## Choosing the biaxial strain in the (100) plane for a target in-plane stress in ZrHf2TiN4 (P2/m)

The task is to find the biaxial strain in the (100) plane at which the in-plane stress of ZrHf2TiN4 (P2/m) reaches -10.50 GPa, within 1.00 GPa. We answer this with PBEsol calculations in SIESTA. Runs can only be done at the following settings: -2, -1, +1 and +2 %.

Our starting point is +1 %, with a result of 4.75 GPa.

The result so far is too high. Since more stretching needs more tensile stress, the next run uses -2 %, which gives -10.42 GPa. This value is close enough to the target, and we stop after two runs.